**Single layers: screening by effective hole mass**

Which of 9 single layers has an effective hole mass of 0.16 mₑ, within 0.03 mₑ? The effective hole mass is calculated with PBE+D3(BJ) in GPAW 26.7.0, one candidate at a time. For each candidate, the minimum direct gap is known from earlier calculations:

```
candidate    minimum direct gap (eV)
AgSbP2Se6                       1.42
WS2                             1.93
YInSe2S                         2.03
GeSn3Se4S4                      0.58
ZrHf2Ti2S10                     0.95
ZrHfS4                          1.12
ZrHf4Se10                       0.48
ZrSe2                           1.09
Ti2CO2                          1.10
```

Among single layers, a larger minimum direct gap has mostly gone with a larger effective hole mass in earlier results. The choice of the next candidate relies on this, within single layers only. First candidate: GeSn3Se4S4, giving 0.36 mₑ. This is too high, so a crystal with a smaller minimum direct gap is next: ZrHf4Se10, with 0.48 eV. It gives 0.17 mₑ. ZrHf4Se10 meets the target with 0.17 mₑ, after two runs.